This search goes through 15 crystals of space group P-43m, calculating one maximum zone-centre phonon frequency without LO shift at a time with r2SCAN in the unnamed code, until one comes within 30.00 cm⁻¹ of 172.26 cm⁻¹.

Before the search begins, the mean atomic mass is known for every candidate. The table lists these values.

```
candidate  mean atomic mass (u)
Ta3SiGe4                 107.68
Ge3C5                     34.74
InB3As4                   55.87
AlIn3P4                   61.92
Na3CuBr4                  56.52
ScIn3N4                   55.68
Al4Sb3As                  68.52
Mg3ZnS4                   33.32
Cu3AsS4                   49.23
Hf3GeO8                   61.34
Y3ZnTlP4                  73.37
Nb4GeC3                   60.04
CuBC4N4                   17.84
Al4PN3                    22.62
In4BiSb3                 129.19
```

Among crystals of space group P-43m, earlier results suggest that the maximum zone-centre phonon frequency without LO shift is mostly lower when the mean atomic mass is higher. The search makes use of this trend.

First, we calculate Ge3C5. The result is 852.92 cm⁻¹. The value lies above the target. We therefore choose a crystal with a higher mean atomic mass, namely Al4Sb3As (68.52 u), which gives 357.33 cm⁻¹. The linear estimate from the last two results is a mean atomic mass of about 81.13 u. The closest remaining candidate is Y3ZnTlP4, with 73.37 u, and it yields 307.49 cm⁻¹. Too high. The next choice is Ta3SiGe4, with a higher mean atomic mass of 107.68 u, and it yields 300.61 cm⁻¹. That is too high. Moving to a higher mean atomic mass, we take In4BiSb3, whose mean atomic mass is 129.19 u. Its result is 168.26 cm⁻¹. Since this is close enough to 172.26 cm⁻¹, we have found the crystal and stop here after five runs.